Here the pressure is varied until the minimum direct gap of FeC5O5 (C2/c) comes to 4.79 eV, allowing 0.01 eV either way. Each run is an HSE06+D3 calculation in VASP 6.6.1. Of all the settings one might want, only 0, 1, 2 and 3 GPa can actually be computed.

The first calculation is at 1 GPa and yields 4.87 eV. This is too high. One run does not show which direction to move in, so the second run is at 2 GPa, giving 4.82 eV.

A linear estimate based on the last two runs suggests 2.6 GPa. The closest setting is 3 GPa, and the calculation there gives 4.79 eV. This is within tolerance. The answer is 3 GPa, with 4.79 eV against the target of 4.79 eV, found in three runs.